Search among crystals that contain cobalt for a given transverse speed of sound

Problem: which of 17 crystals that contain cobalt has a transverse speed of sound of 1.89 km/s, within 0.05 km/s? The transverse speed of sound is calculated with EAM in LAMMPS, one candidate at a time.

The table gives the mean nearest-neighbour distance of the candidates, taken from earlier calculations.

| candidate | structure | mean nearest-neighbour distance (Å) |
|---|---|---|
| Fe3CoNi4Pt4 | Pmm2 | 2.536 |
| FeCo6Pt7 | C2/m | 2.612 |
| AlCoNi | P3m1 | 2.480 |
| CoNi2Cu4 | Imm2 | 2.504 |
| FeCo2Ni | P-6m2 | 2.505 |
| CoCu2 | C2/m | 2.520 |
| CoNiCu2 | P4mm | 2.502 |
| Fe4CoPd5 | P4/mmm | 2.647 |
| Fe2CoPt | Cmmm | 2.558 |
| AlFe2Co3 | P-3m1 | 2.435 |
| Co2Ni2Ag | R-3m | 2.510 |
| Fe3CoPt3 | Cm | 2.509 |
| CoPd3 | Cu3Au type | 2.703 |
| CoNi3Pd4 | R3m | 2.600 |
| Co2CuPt | Cm | 2.518 |
| Co3AgW2 | R-3m | 2.584 |
| Fe2CoNi | Cmmm | 2.514 |

In earlier results for crystals that contain cobalt, the mean nearest-neighbour distance and the transverse speed of sound mostly move in opposite directions: a larger mean nearest-neighbour distance, a lower transverse speed of sound. This trend guides the search among the candidates.

Co2CuPt is calculated first and gives 2.04 km/s.

To lower the result, Fe3CoNi4Pt4 is taken next, with a larger mean nearest-neighbour distance of 2.536 Å. It gives 1.89 km/s.

The tolerance is met, and the search ends with this crystal.